Among 14 point defects in crystals that contain tungsten, we look for one whose substitution energy equals 0.80 eV, within 0.20 eV, calculating one candidate after another with r2SCAN+D3(BJ) in the unnamed code.

For each candidate, earlier calculations supply the change in volume per atom, shown in the table that follows.

| candidate | crystal structure | defect | change in volume (%) |
|---|---|---|---|
| NbW2MoSe8 | P3m1 | Sb-doped, cell of 48 atoms | 2.114 |
| W2Mo2TeS7 | P3m1 | P-doped, cell of 36 atoms | -0.561 |
| NbW2MoS8 | Pmm2 | Br-doped, cell of 48 atoms | -0.066 |
| NbWSe2S2 | P3m1 | P-doped, cell of 24 atoms | -0.551 |
| WMoSe4 | P-6m2 | S-doped, cell of 24 atoms | -0.664 |
| W2Se3S | P3m1 | Mo-doped, cell of 24 atoms | 0.071 |
| W2Mo2Te5Se3 | Pm | As-doped, cell of 24 atoms | -2.320 |
| W4Te3S5 | Cm | V-doped, cell of 24 atoms | -0.902 |
| W2MoN3 | Cm | V-doped, cell of 36 atoms | -0.825 |
| WSeS | P-6m2 | As-doped, cell of 24 atoms | -0.162 |
| NbWMo2S8 | Pm | P-doped, cell of 36 atoms | -0.534 |
| Ta2W2TeS7 | P3m1 | Bi-doped, cell of 36 atoms | 0.443 |
| ReW3SeS7 | P3m1 | Te-doped, cell of 36 atoms | 2.014 |
| WMoTe2S2 | Cm | Sb-doped, cell of 36 atoms | 2.562 |

Among point defects in crystals that contain tungsten, a larger change in volume per atom mostly goes with a higher substitution energy, according to earlier results. The search uses this to choose among the candidates.

For the first candidate, Te-doped ReW3SeS7, the calculation yields a substitution energy of 1.61 eV. Since the value is too high, the next choice is Bi-doped Ta2W2TeS7, with a smaller change in volume per atom of 0.443 %. The calculation returns 2.48 eV. The value for Bi-doped Ta2W2TeS7 departs from the target instead of approaching it, so the change in volume per atom alone does not guide the search reliably. Further candidates follow. To bring the result down toward the target, we choose a smaller change in volume per atom: V-doped W2MoN3 with -0.825 %, giving -2.20 eV. A linear estimate from the last two results points to a change in volume per atom near -0.012 %. The closest remaining candidate is Br-doped NbW2MoS8, at -0.066 %, and it yields 0.75 eV. This meets the target of 0.80 eV, and the search stops after four runs.